This section determines the strain along [110] under uniaxial stress required for TaNb3B4 (Pm-3m) to reach a density of 8.43 g/cm³ within 0.01 g/cm³. All runs were performed in UPET at the PET-MAD-S 1.6 level. No settings other than -1.6, -0.8, 0, +0.8 and +1.6 % are accessible in the calculations.

The first setting tested was 0 %, giving 8.48 g/cm³. As the result is too high and stretching a crystal usually lowers its density, the search was moved accordingly. With +1.6 %, 8.43 g/cm³ was obtained. This lies within the tolerance, and the search was completed.